Search for a specified volume per atom in crystals of space group R3m

Which of 14 crystals of space group R3m has a volume per atom of 22.08 Å³, within 0.60 Å³? We answer this by calculating the volume per atom of one candidate after another with MACE-MPA-0 in MACE.

The candidates and their known mean atomic mass are as follows.

<table>
<tr><th>candidate</th><th>mean atomic mass (u)</th></tr>
<tr><td>HgPbS2</td><td>117.98</td></tr>
<tr><td>TiTaSiC</td><td>67.23</td></tr>
<tr><td>Ga3InP4</td><td>55.99</td></tr>
<tr><td>In5As2P3</td><td>81.69</td></tr>
<tr><td>Ga3In2P5</td><td>59.37</td></tr>
<tr><td>Al2In2As3P</td><td>67.42</td></tr>
<tr><td>Co2Ni2PtSi10</td><td>47.41</td></tr>
<tr><td>Zn4CdTeS4</td><td>62.98</td></tr>
<tr><td>Al2In3BiAs4</td><td>90.71</td></tr>
<tr><td>Zn3GaInO6</td><td>43.33</td></tr>
<tr><td>Ca2TiSnO6</td><td>34.27</td></tr>
<tr><td>Al3Sb2As3P2</td><td>61.12</td></tr>
<tr><td>B5As2P2N</td><td>27.98</td></tr>
<tr><td>Al2B3P5</td><td>24.13</td></tr>
</table>

Earlier results for crystals of space group R3m link a higher mean atomic mass to a larger volume per atom in most cases, and the candidates are chosen accordingly.

We start with Co2Ni2PtSi10, which gives 13.78 Å³. The value is too low. We therefore turn to In5As2P3, whose mean atomic mass is higher at 81.69 u, and obtain 27.84 Å³. From the last two results, a linear estimate suggests a mean atomic mass of about 67.65 u. Among the remaining crystals, Al2In2As3P (67.42 u) is closest, and its value is 25.51 Å³. To lower the result, we select Ga3InP4, with a lower mean atomic mass of 55.99 u. Its value is 22.34 Å³. This crystal meets the target, and no further candidates are examined.